# Finding a target effective electron mass among crystals of space group Cmcm

Which of 16 crystals of space group Cmcm has an effective electron mass of 0.199 mₑ, within 0.020 mₑ? I calculated the effective electron mass with PBEsol in VASP 6.6.1, one candidate at a time. For each candidate, the minimum direct gap is already known from earlier calculations. I collect these values in the following table.

| candidate | minimum direct gap (eV) |
|---|---|
| NaBCl4 | 5.81 |
| ZnGe2O5 | 1.72 |
| ZnSi2O5 | 4.24 |
| LiH2ClO | 5.50 |
| Mg3VN3 | 0.51 |
| ZnSn2O5 | 1.11 |
| MgHf2O5 | 4.84 |
| BaMg2S3 | 2.73 |
| TlAg2I3 | 2.02 |
| Na2Si2Se5 | 2.49 |
| AgAuS | 0.39 |
| CsAuSe | 1.86 |
| K2PbO3 | 1.13 |
| Na2SnO3 | 2.06 |
| Li2SeO4 | 3.68 |
| NaLiCrO4 | 2.67 |

I relied on a trend seen in earlier results for crystals of space group Cmcm: where the minimum direct gap is larger, the effective electron mass is mostly larger as well.

1. My first calculation was for NaLiCrO4. The result is 5.438 mₑ.
2. Since the result is too high, the next candidate has a smaller minimum direct gap. I chose AgAuS (0.39 eV), which gives 0.111 mₑ.
3. A straight line through the last two results puts the target at a minimum direct gap of about 0.43 eV. Of the remaining candidates, Mg3VN3 comes closest (0.51 eV), and it gives 0.186 mₑ.

This meets the target: Mg3VN3 gives 0.186 mₑ, after three runs in all.